The aim was a volume per atom of 16.955 Å³ for MgAu (CsCl type), to within 0.100 Å³, by adjusting the pressure. The calculations used PBE in SIESTA 5.4.2. Please keep in mind that only 0, 4, 8 and 12 GPa can be computed. Intermediate settings are not accessible.

At 0 GPa, the calculation gives 18.081 Å³. At this point the result is too high. It is known that pressure lowers the volume per atom, so the search moves to 4 GPa. This gives 17.356 Å³. Drawing a straight line through the two most recent points puts the target near 6.2 GPa, so the next run is at 8 GPa, the closest setting available, and it yields 16.729 Å³. This concludes the search without success. The results for 4 GPa and 8 GPa lie on either side of the target of 16.955 Å³, and no setting exists between them, but both miss the tolerance. Closest is 8 GPa, which gives 16.729 Å³. Linear interpolation puts the target at approximately 6.6 GPa.

Below is a summary of every run mentioned above, listed in the order in which it was made.

```
pressure (GPa)  volume per atom (Å³)
0                             18.081
4                             17.356
8                             16.729
```